**Using the share of Mo replaced by Hf to bring the lattice parameter b of TiTa3Mo4 (Cmm2) to a chosen value**

We used VASP with PBEsol to work out which share of Mo replaced by Hf gave TiTa3Mo4 (Cmm2) a lattice parameter b of 4.5739 Å, allowing 0.0070 Å either way. Only the settings 0, 6.25, 12.5 and 25 % are admissible for the calculations.

The first run, at 12.5 %, gave 4.6350 Å.

That was too high, and from one run we could not tell which way to move, so we ran a second one at 25 %. It gave 4.7167 Å.

The result moved away from the target, so 6.25 %, on the other side, came next. It gave 4.6075 Å.

From the last two runs, a linear estimate gave about 0.5 %. We could not run exactly there, so we took 0 % and got 4.5753 Å.

So we had hit the target within the tolerance and stopped.